Target energy above the bulk of SnPbO2 (P4mm): search over number of layers

Sought: the number of layers at which SnPbO2 (P4mm) has an energy above the bulk of 0.44 J/m², within 0.01 J/m². Calculated with rev-vdW-DF2 in Quantum ESPRESSO. Calculations can be run at 1, 2, 3 and 4 layers only.

The first run, at 4 layers, gives 0.74 J/m². Because the first run, at the end of the range, already came out too high, the search moves to the remaining side and continues with 3 layers: 0.66 J/m².

Not far enough yet. A run further on, at 2 layers, yields 0.56 J/m². Going further, to 1 layer, gives 0.44 J/m². This is within the tolerance. The search is complete after four runs.